**AgGaS2 (I-42d): adjusting share of S replaced by Se to reach a wanted density**

The aim here is a density of 4.952 g/cm³ for AgGaS2 (I-42d), accurate to 0.050 g/cm³, and the setting to vary is the share of S replaced by Se. All runs use PET-MAD-S 1.6 in UPET. The calculations are limited to a fixed set of settings, namely 0, 25, 50, 75 and 100 %, and no values in between are available.

At 75 %, the starting point, the result is 5.432 g/cm³.

The result lies above the target, and one run alone does not tell us the direction. At 50 % we get 5.191 g/cm³.

A linear estimate from the last two runs puts the target at roughly 25 %. The nearest setting is 25 %, which gives 4.935 g/cm³.

That lies within the tolerance of the target, so the search ends here.